## Which biaxial strain in the (11-20) plane gives CoPtO2 (R-3m) the desired mean nearest-neighbour distance

The goal is a mean nearest-neighbour distance of 1.9163 Å for CoPtO2 (R-3m), within 0.0010 Å. We vary the biaxial strain in the (11-20) plane and calculate with PET-OMAD-S in UPET 0.3.1. Calculations are available only at -0.75, 0, +0.75 and +1.5 %.

At +1.5 %, the result is 1.9215 Å.

The current result is too high. It is known that stretching a crystal usually moves its atoms apart. The search therefore moves to 0 %, which gives 1.9102 Å.

A straight line through the last two runs reaches the target at about +0.81 %. The nearest available setting is +0.75 %. It gives 1.9158 Å.

This value is close enough to 1.9163 Å. The search is complete after three runs.